### Finding the pressure that gives LaCu2 (P6/mmm) a target Fermi velocity

For LaCu2 (P6/mmm), the pressure is sought at which the Fermi velocity comes to 5.48 ×10⁵ m/s (within 0.01 ×10⁵ m/s). Calculations with PBEsol in Quantum ESPRESSO 7.5 were used for this. It should be kept in mind that calculations are possible at 0, 2.5, 5, 7.5 and 10 GPa and at no other settings.

At 0 GPa, a value of 5.51 ×10⁵ m/s is obtained. A result that is too high at the edge of the range leaves only one direction open. Accordingly, 5 GPa was chosen next, giving 5.42 ×10⁵ m/s.

A straight line through the last two runs reaches the target at about 1.7 GPa. The nearest available setting is 2.5 GPa, which gives 5.48 ×10⁵ m/s. The target of 5.48 ×10⁵ m/s is thus met within tolerance, and the search stops here.